For Ge6Te2Se3S (C2/m), we look for the pressure that brings the lattice parameter c to 7.79 Å, to within 0.01 Å, using PBEsol calculations in GPAW. For this, the options are 0, 1.5, 3 and 4.5 GPa, with nothing outside that list.

Run one is at 0 GPa and comes out at 7.97 Å. The value so far is too high. Since pressure usually shortens the lattice parameters, the next run uses 1.5 GPa, which gives 7.91 Å. A straight line through the last two runs reaches the target at about 4.5 GPa. The nearest available setting is 4.5 GPa, which gives 7.79 Å. That falls within tolerance, which finishes the search in three runs.